**Finding the biaxial strain in the (0001) plane that gives SiC (wurtzite) the wanted maximum zone-centre phonon frequency without LO shift**

At which biaxial strain in the (0001) plane does the maximum zone-centre phonon frequency without LO shift of SiC (wurtzite) reach 814.4 cm⁻¹, within 2.0 cm⁻¹? I ran PBEsol calculations in VASP to find out. For this check, the available settings are -1.5, 0, +1.5 and +3 %, so the answer has to come from one of those.

Starting at 0 % gives 825.8 cm⁻¹. That's too high, and one run doesn't show which way to go, so the next is at +3 %. It gives 802.4 cm⁻¹. Drawing a straight line through the last two results puts the target near +1.5 %. I ran the nearest setting, +1.5 %, and got 813.4 cm⁻¹. Good enough. The search ends here, after three runs in total.